Tuning the density of RhIr3O8 (Cmmm) by biaxial strain in the (001) plane

We searched for the biaxial strain in the (001) plane that brings the density of RhIr3O8 (Cmmm) to 10.98 g/cm³ within 0.02 g/cm³, calculating each setting with LDA in VASP. Calculations are available only at -1, 0, +1 and +2 %, so the answer is limited to these settings.

At 0 %, the starting point, the result is 10.82 g/cm³. It is known that stretching a crystal usually lowers its density. As the value so far is too low, the search turned to −1 %, where the result was 10.97 g/cm³. This lies within the tolerance around the target of 10.98 g/cm³, so the search ends after two runs.